The task is to find, among 10 crystals of space group R3 that contain sulfur, one with a volume per atom of 25.016 Å³ within 0.200 Å³. Each candidate is calculated in turn with PET-MAD-S 1.6+D3(BJ) in UPET. The mean atomic mass of each candidate is already known:

| candidate | mean atomic mass (u) |
|---|---|
| Sn3Se4S2 | 81.79 |
| Zn2GeSnS6 | 51.45 |
| Sn3Se5S | 87.01 |
| Zn3SeS2 | 56.54 |
| Ca2ZrHfS6 | 54.22 |
| AlGaIn2S6 | 51.87 |
| Cu6Hg3As4S12 | 66.70 |
| ZnCd5S6 | 68.32 |
| Al2GaInS6 | 43.09 |
| ZrHfTiS6 | 56.66 |

Guide for the choice: in earlier results for crystals of space group R3 that contain sulfur, the volume per atom is mostly larger where the mean atomic mass is higher. First comes Zn3SeS2. Its volume per atom is 20.292 Å³. Below the target: a higher mean atomic mass is needed, and Sn3Se4S2, at 81.79 u, gives 24.979 Å³. That matches the target of 25.016 Å³, and the search stops after two runs.